Calculations with r2SCAN, run in GPAW, are used here to find the biaxial strain in the (010) plane that brings the strain normal to the plane of Zn3CdTe2S2 (Cmm2) to 1.734 % within 0.200 %. Here the choice is restricted: a run can be set up at -2, -1, +1 and +2 %, but nowhere else.

At +1 %, the starting point, the result is -0.721 %.

It is well established that a crystal that is stretched in a plane usually gets thinner across it. Given that the current value is too low, -1 % is the natural next choice, and it yields 0.782 %.

By a linear estimate from the last two runs, the target lies near -2.3 %. The run at -2 %, the nearest setting available, gives 1.606 %.

That meets the target within the tolerance, so no further runs are needed.

All the runs mentioned so far appear in the table below, listed in the order in which they were made.

| strain (%) | normal strain (%) |
|---|---|
| 1 | -0.721 |
| -1 | 0.782 |
| -2 | 1.606 |